Finding a crystal with a chosen longitudinal speed of sound among crystals of four elements

Here we search among crystals. There are 12 crystals of four elements to choose from. We want a longitudinal speed of sound of 6.107 km/s (within 0.100 km/s). Each calculation uses UPET with PET-OMAD-S and covers one candidate.

From earlier calculations, we have the following values of volume per atom.

| candidate | volume per atom (Å³) |
|---|---|
| Al6SbAs2P3 (P3m1) | 22.5 |
| Al2GaSbAs2 (P3m1) | 24.9 |
| Mg2Cd2SeS3 (Cm) | 24.5 |
| CsPbBrCl2 (P4/mmm) | 37.1 |
| K3NaAg8S6 (Cm) | 21.5 |
| AlIn5Sb4As2 (Cm) | 31.3 |
| SiGePbN4 (I2_12_12_1) | 12.4 |
| ScGaIn2N4 (R-3m) | 11.4 |
| Mg5ZnSeS5 (P2) | 22.5 |
| AlGa2Sb2As (P3m1) | 26.7 |
| Cd4P6ICl (C2) | 22.7 |
| Si2SnPbO8 (Cmmm) | 10.4 |

Here a rule from crystals of four elements helps. As the volume per atom goes up, the longitudinal speed of sound mostly goes down in these crystals. We choose accordingly.

First up: SiGePbN4. We get a longitudinal speed of sound of 5.704 km/s. With the result below the target, the search moved to Si2SnPbO8, whose volume per atom is smaller at 10.4 Å³, and obtained 7.256 km/s. Draw a straight line through the last two results. It puts the target at a volume per atom of about 11.9 Å³. Of the candidates left, ScGaIn2N4 comes nearest, at 11.4 Å³. It gives 6.578 km/s. So far, nothing fits. Our rule, applied to the results, narrows the volume per atom to the range from 11.4 Å³ to 12.4 Å³. We have no untried crystal in that range. The best we found was SiGePbN4, at 5.704 km/s.